Screening crystals that contain aluminium for a given value of mean nearest-neighbour distance

Which of 15 crystals that contain aluminium has a mean nearest-neighbour distance of 2.578 Å, within 0.040 Å? The mean nearest-neighbour distance is calculated with PBEsol in SIESTA, one candidate at a time.

The mean atomic mass of each candidate is already known and is listed below.

| candidate | structure | mean atomic mass (u) |
|---|---|---|
| Al2InBi3 | P6/mmm | 133 |
| YAl3B2N6 | Cm | 23 |
| ScAl2InN4 | Pm | 34 |
| AlGa4N5 | I-4m2 | 38 |
| AlGa5PN5 | Cm | 40 |
| AlCo3C | Pm-3m | 43 |
| ZrTiTaAl5 | P4/mmm | 57 |
| LaAl3Cu | I4mm | 57 |
| InAlN2 | R-3m | 42 |
| Al4CoNi2Rh | Pmmm | 48 |
| TiAlCuAg | P4mm | 62 |
| Al2Se3 | Immm | 58 |
| Al2AsP | P-4m2 | 40 |
| AlCu | NiAs type | 45 |
| AlInPt6 | P4/mmm | 164 |

The search is guided by earlier results for crystals that contain aluminium, in which those with a higher mean atomic mass mostly also have a larger mean nearest-neighbour distance. TiAlCuAg is calculated first. Its mean nearest-neighbour distance is 2.632 Å. This is above the target, and LaAl3Cu is chosen next for its lower mean atomic mass of 57 u. It yields 2.587 Å. This matches the target of 2.578 Å, so the search stops with this crystal.